The task is to find, among 11 crystals of three elements, one whose band gap is 0.857 eV to within 0.200 eV. Each candidate is calculated in turn with optB88-vdW in SIESTA 5.4.2.

From earlier calculations we already know the mean nearest-neighbour distance of every candidate. These values are collected in the following table.

| candidate | structure | mean nearest-neighbour distance (Å) |
|---|---|---|
| La2AuPt | Amm2 | 3.088 |
| Cd2SnO4 | Pbam | 2.177 |
| ZrWO5 | I4mm | 1.883 |
| AgPO3 | R3m | 1.723 |
| KNbO3 | R-3 | 2.065 |
| TiIrSb | half-Heusler | 2.681 |
| Mg2OsH6 | Fm-3m | 1.848 |
| TiAlCu2 | Heusler | 2.605 |
| Co2NiCu | P4/mmm | 2.463 |
| BePt2Si | Heusler | 2.583 |
| K2MgF4 | I4/mmm | 2.177 |

Earlier results for crystals of three elements show that those with a larger mean nearest-neighbour distance mostly have a smaller band gap. We use this to guide the choice. We begin with K2MgF4, which gives 6.621 eV. To bring the result down, we pick a crystal with a larger mean nearest-neighbour distance, namely La2AuPt at 3.088 Å. The calculation gives 0.000 eV. Too low. We therefore choose TiIrSb, with a smaller mean nearest-neighbour distance of 2.681 Å, and obtain 0.858 eV. This crystal is the one we were looking for, since its result lies within the tolerance of the target.